Screening crystals that contain sulfur for a target effective electron mass

Which of 11 crystals that contain sulfur has an effective electron mass of 0.260 mₑ, within 0.040 mₑ? To answer this, the effective electron mass of one candidate after another is calculated with PBE in CP2K 2026.2.

Previous calculations supply the minimum direct gap of all candidates, as shown in the table below.

```
candidate,structure,minimum direct gap (eV)
KLaTeS,R3m,2.10
HfPbSO2,P4/mmm,1.47
Cs2Y2S3O,Pm,2.04
Al2Tl2SO3,R-3m,1.91
Cd6Te4SeS,P3,0.32
PbAs2S4,Pnma,0.93
ZnS,R3m,2.01
Cd4HgS5,I-4m2,0.65
CsLiH4SO5,Cm,4.94
Zn3Cd2Se2S3,R3m,0.70
Zn3Pb5SeS7,P3m1,1.18
```

Earlier results for crystals that contain sulfur show that those with a larger minimum direct gap mostly have a larger effective electron mass. This trend guides the choice of the next candidate.

For Zn3Cd2Se2S3, the first candidate, the result is 0.106 mₑ. Since the last result is too low, Zn3Pb5SeS7 is chosen next for its larger minimum direct gap of 1.18 eV. The calculation gives 1.015 mₑ. The value is above the target. The next candidate therefore has a smaller minimum direct gap: PbAs2S4, at 0.93 eV, gives 0.265 mₑ. Its result matches the target of 0.260 mₑ within the tolerance, so the search stops after three runs with this crystal.